The aim is to find the share of Fe replaced by Co that brings the density of states near the Fermi level of Ti2GaFe3 (P6_3/mmc) to 0.850 states/eV per atom, to within 0.020 states/eV per atom. Calculations use LDA in GPAW. The structures had been relaxed beforehand with PBE. We can run at 0, 16.7, 66.7, 83.3 and 100 % only.

Starting at 100 %, the calculation yields 1.274 states/eV per atom.

Since the opening run used a limiting setting and its value was too high, only one side is left to try. Running 83.3 % next gives 1.269 states/eV per atom.

Not far enough yet. The next run, at 66.7 %, yields 1.225 states/eV per atom.

Going further in the same direction, 16.7 % returns 0.947 states/eV per atom.

Still short of the target, though in the right direction, we continue to 0 % and get 0.848 states/eV per atom.

That is close enough to the target of 0.850 states/eV per atom, and the search stops here.

Below is every run from this study, in chronological order.

```
share replaced (%)	DOS within 0.4 eV of the Fermi level (states/eV per atom)
100	1.274
83.3	1.269
66.7	1.225
16.7	0.947
0	0.848
```